### Finding the strain along [100] under uniaxial stress at which AlGa2N3 (Immm) reaches a chosen minimum direct gap

For AlGa2N3 (Immm), the question is what strain along [100] under uniaxial stress gives a minimum direct gap of 2.62 eV, within 0.01 eV. Runs at different settings were calculated in GPAW with HSE06@PBE. Before these calculations, the crystal structures were relaxed with PBEsol, which is another method. Only a fixed set of settings is available for the runs, namely -3, -2, -1 and 0 %.

At -2 %, the first calculation gives 2.75 eV. Because the result is too high and the direction is not yet known, a second run is made at -1 %. This gives 2.69 eV. Drawing a straight line through the last two results puts the target at about +0.2 %. The closest available setting is 0 %, and there the value is 2.62 eV. The result is within the tolerance, so the search is complete after three runs.